The question is which of 10 crystals that contain tellurium has a density of 5.29 g/cm³, within 0.06 g/cm³. It is answered by calculating the density of the candidates one by one, with SevenNet-0 in SevenNet 0.13.0.

The mean atomic mass of each candidate is already known and is listed in the following table.

```
candidate            mean atomic mass (u)
Ge3Sb2Te3Se3 (C2/m)                  98.3
Sn3TeSeS (P3m1)                      99.1
GaIn3Te2Se2 (C2)                    103.4
ZnCuTe2 (P3m1)                       96.0
Mg4Te2SeS (C2/m)                     57.9
Ag2Te (I4/mmm)                      114.4
Sr2MgTeO6 (P4/mmm)                   42.3
Zn2TeSe (P-4m2)                      84.3
LiMn2Te4 (spinel)                    89.6
Al3GaTe2Se2S2 (P1)                   62.8
```

The choice of candidates can be guided by earlier results for crystals that contain tellurium. In those, the density was mostly higher when the mean atomic mass was higher. To begin with, the density of Ge3Sb2Te3Se3 is calculated. It is 5.66 g/cm³. The result lies above the target. For this reason LiMn2Te4 is taken next, as its mean atomic mass is lower (89.6 u). A value of 5.39 g/cm³ is obtained. If a straight line is drawn through the last two results, the target is expected at a mean atomic mass of about 86.4 u. The closest candidate left is Zn2TeSe (84.3 u), for which 5.27 g/cm³ is obtained. Since the result is close enough to the target, 5.29 g/cm³, this crystal is taken as the answer.